**A wanted minimum direct gap for SnS2 (CdI2 type) by adjusting the biaxial strain in the (0001) plane**

The aim is the biaxial strain in the (0001) plane at which SnS2 (CdI2 type) has a minimum direct gap of 1.43 eV, to within 0.03 eV. Calculations use LDA in Elk. Before these calculations, all structures had been relaxed with PBE+D3(BJ). Runs are restricted to -1.6, -0.8, 0, +0.8 and +1.6 %, and the search is confined to these settings.

A first run at +0.8 % yields 1.24 eV.
That lies below the target. To find the direction, a second run is made at +1.6 %, and it gives 1.05 eV.
The last two runs, joined by a straight line, point to about 0.00 %. At 0 %, the nearest available setting, the result is 1.44 eV.
That result is within the tolerance, and the search stops after three runs.